Biaxial strain in the (0001) plane needed for a given volume per atom in W2C (P-31m)

We look for the biaxial strain in the (0001) plane that brings the volume per atom of W2C (P-31m) to 12.318 Å³, within 0.020 Å³, using PBEsol calculations in ABINIT 10.8.3. Only the settings -2.25, -1.5, -0.75 and 0 % are available for runs.

The search starts at 0 %, which gives 12.368 Å³. −1.5 % is chosen next, because the value is too high and stretching a crystal usually gives it more volume. It gives 12.193 Å³. By a straight line through the last two points, the target lies at about −0.43 %. −0.75 % is nearest and gives 12.276 Å³. The search ends without a match. Between −0.75 % and 0 % the result passes through 12.318 Å³, but neither run falls within the tolerance. −0.75 % comes closest with 12.276 Å³, and a straight line between the two results suggests about −0.41 %.